Question: at what pressure does the density of Ti2NbVO8 (C2/m) reach 4.95 g/cm³, within 0.01 g/cm³? I answered this with LDA calculations in SIESTA. There are no runs outside 0, 1.5, 3 and 6 GPa, so intermediate settings cannot be checked.

Starting at 3 GPa gives 4.98 g/cm³. The last value is too high, and pressure raises the density. The next setting is therefore 0 GPa, with a result of 4.92 g/cm³. The last two runs, joined by a straight line, reach the target at roughly 1.5 GPa. At 1.5 GPa, the nearest possible setting, the result is 4.95 g/cm³. That is within the tolerance of the target, so the search stops here after three runs.